Finding the strain along [1-100] under uniaxial stress that gives AlIn3As2P2 (R3m) the wanted uniaxial stress

To find at which strain along [1-100] under uniaxial stress the uniaxial stress of AlIn3As2P2 (R3m) comes to 0.96 GPa, within 0.10 GPa, we ran calculations with PBE in VASP. Calculations can be run only at the following settings: -1.5, -0.75, +0.75 and +1.5 %.

A first run at -0.75 % gives -0.63 GPa.

With the result too low, the choice of the next setting follows from the fact that more stretching needs more tensile stress. Running +0.75 % gives 0.62 GPa.

A linear estimate from the last two runs puts the target at about +1.16 %. We run the nearest available setting, +1.5 %, and get 1.25 GPa.

The target of 0.96 GPa falls between the results of neighbouring settings +0.75 % and +1.5 %. Neither of these is within the tolerance, and there is no setting in between, so the search stops here. The closer of the two is +1.5 %, with 1.25 GPa. On a straight line between the two results, 0.96 GPa would be reached at about +1.15 %.